Target: an ionisation energy of 5.2 eV, within 0.2 eV. Candidates: 12 films with (11-20) faces. Method: HSE06@PBE in GPAW 26.7.0, one candidate per run. We used structures relaxed with r2SCAN. Known values of band gap from earlier calculations:

| candidate | crystal structure | film | band gap (eV) |
|---|---|---|---|
| CsSbF6(11-20) | R-3 | 3.8 Å | 8.094 |
| LiBC(11-20) | P6_3/mmc | 5.5 Å | 1.421 |
| K2PtC2(11-20) | P-3m1 | 5.2 Å | 1.413 |
| AlAs(11-20) | wurtzite | 6.0 Å | 1.758 |
| Si5Sn(11-20) | P3m1 | 6.0 Å, H-capped | 2.105 |
| NaYS2(11-20) | R-3m | 9.8 Å | 3.038 |
| NaSbO3(11-20) | R-3 | 5.3 Å | 4.028 |
| Rb2PdC2(11-20) | P-3m1 | 10.7 Å | 2.014 |
| CdHgS2(11-20) | R3m | 4.1 Å | 2.478 |
| MgS2(11-20) | R-3m | 7.9 Å | 2.227 |
| KClO3(11-20) | R3m | 11.4 Å | 6.747 |
| GaP(11-20) | wurtzite | 7.7 Å | 2.461 |

For films with (11-20) faces, band gap and ionisation energy mostly rise together in earlier results. A larger band gap therefore suggests a higher ionisation energy.

First, CdHgS2(11-20): the ionisation energy is 6.4 eV. This is too high, so a crystal with a smaller band gap is next: K2PtC2(11-20), with 1.413 eV. It gives 2.0 eV. A straight line through the last two results puts the target at a band gap of about 2.188 eV. Of the remaining candidates, MgS2(11-20) comes nearest, at 2.227 eV. It gives 5.9 eV. A linear estimate from the last two results points to a band gap near 2.081 eV. The closest remaining candidate is Si5Sn(11-20) (2.105 eV). Its result is 5.2 eV. The result is close enough to 5.2 eV, so this is the crystal looked for.